# Finding the biaxial strain in the (0001) plane that gives ZnCdTeSe (P3m1) the strain normal to the plane we want

For ZnCdTeSe (P3m1), we look for the biaxial strain in the (0001) plane that brings the strain normal to the plane to 0.34 %, within 0.07 %. Each run uses PBEsol in GPAW 26.7.0. The runs are limited to -1, -0.5, +0.5 and +1 %, and nothing in between.

Running first at +0.5 %, we get −0.34 %.

Right now we are too low. Here the physics helps: a crystal that is stretched in a plane usually gets thinner across it. That points us to −0.5 %, which gives 0.35 %. Close enough: the result sits within the tolerance, so the search ends here.